The aim was to identify which of 15 crystals that contain barium had a minimum direct gap of 0.96 eV within 0.10 eV. Candidates were calculated one after the other with PBEsol in GPAW.

Earlier calculations had provided the formation energy for every candidate, as summarised in the following table.

| candidate | structure | formation energy (eV/atom) |
|---|---|---|
| Ba3SeO2 | I4/mmm | -2.1462 |
| Ba3HfTi2O9 | Amm2 | -3.2490 |
| Ba2MgI2Cl4 | I4/mmm | -2.0896 |
| BaSr3HF7 | Amm2 | -3.4847 |
| Ba2HfGeO6 | P4/mmm | -2.8152 |
| Ba2ZnSb2 | Ibam | -0.8768 |
| BaTi2SnO6 | Fm-3m | -2.7207 |
| BaSr4O5 | Immm | -2.7226 |
| BaHf2PbO6 | P4/mmm | -2.9636 |
| BaTi2PbO6 | Fm-3m | -2.7639 |
| BaSnP2O8 | P-3m1 | -2.3686 |
| BaZrTiSnO6 | F-43m | -2.8081 |
| BaPdS2 | Imma | -1.0836 |
| Ba3SnS4 | Pm-3m | -1.6669 |
| BaSnS3 | P6_3/mmc | -1.0936 |

Candidates were chosen according to earlier findings for crystals that contain barium, in which a higher formation energy mostly accompanied a smaller minimum direct gap.

The first candidate was BaSnS3, with a calculated minimum direct gap of 0.41 eV. As the result was too low, Ba3SnS4 followed, with a lower formation energy of -1.6669 eV/atom. It gave 0.93 eV. This value fell within the tolerance, so the crystal was accepted and the search was concluded.